This entry tracks a search over biaxial strain in the (111) plane for Li2O (antifluorite). The target is a minimum direct gap of 5.46 eV within 0.02 eV, and each run uses PBE+D3(BJ) in Quantum ESPRESSO. Runs can be done at -2, -1, 0, +1 and +2 % only.

A first run is made at 0 % and gives 5.75 eV. Above target so far. To find out which way to go, the next run is at +1 % and gives 5.60 eV. From the last two runs, a linear estimate gives roughly +1.9 %. The closest setting that can be run is +2 %, and it yields 5.45 eV. That is within tolerance, so the search stops here.